# Biaxial strain in the (100) plane as a control on the strain normal to the plane of ZrHfO4 (P-4m2)

I sought the biaxial strain in the (100) plane at which the strain normal to the plane of ZrHfO4 (P-4m2) comes to -1.283 % with a tolerance of 0.200 %, running PBEsol calculations in the unnamed code at several settings. The available data are limited to the settings -3, -1.5, +1.5 and +3 %.

A first calculation at -3 % yields 2.493 %.

It is known that a crystal that is stretched in a plane usually gets thinner across it. With the current value too high, this points me towards +1.5 %, where the result is -1.165 %.

This meets the target of -1.283 % within the tolerance, which concludes the search.